Target for this search: a density of states near the Fermi level of 0.47 states/eV per atom, within 0.02 states/eV per atom, among 10 crystals that contain palladium. Candidates are calculated in turn with LAK in VASP 6.6.1. Each candidate's volume per atom, taken from earlier calculations, appears in the following table.

| candidate | structure | volume per atom (Å³) |
|---|---|---|
| TaPd | P4/nmm | 17.24 |
| PdPtSi2 | Pmc2_1 | 15.37 |
| LiCuPd | Imma | 15.97 |
| LiAl2Pd | Heusler | 14.24 |
| CoPd2PtSi4 | Pm | 14.39 |
| TiPd | CsCl type | 16.54 |
| In2Pd3 | R-3m | 18.77 |
| InAuPd3Sn | P3m1 | 18.48 |
| Li2AlPd | F-43m | 14.36 |
| PdSb | zinc blende | 28.64 |

Earlier results for crystals that contain palladium show that those with a larger volume per atom mostly have a higher density of states near the Fermi level. This guides the choice among the candidates.

1. Starting with LiAl2Pd, the calculation gives 0.21 states/eV per atom.
2. The value lies below the target. A candidate with a larger volume per atom is needed. TaPd, at 17.24 Å³, gives 0.46 states/eV per atom.

The search is complete after two runs, since this crystal meets the target.